## The biaxial strain in the (0001) plane at which Ba3Mn2IrO9 (R3m) reaches a given maximum atomic spin moment

Using RPBE in SIESTA, we look for the biaxial strain in the (0001) plane that gives Ba3Mn2IrO9 (R3m) a maximum atomic spin moment of 2.528 μB, within 0.004 μB. The crystal structures had been relaxed beforehand with another method, PBEsol. Only a discrete set of settings can be examined here, namely -4.5, -3, -1.5 and 0 %.

The first run, at −3 %, gives 2.502 μB. The result falls short of the target. One run cannot show the direction, so we try 0 % as well and obtain 2.554 μB. A straight line through the last two runs reaches the target at about −1.5 %. The nearest setting available is −1.5 %, which gives 2.528 μB. This lies within the tolerance of the target, so the search ends after three runs.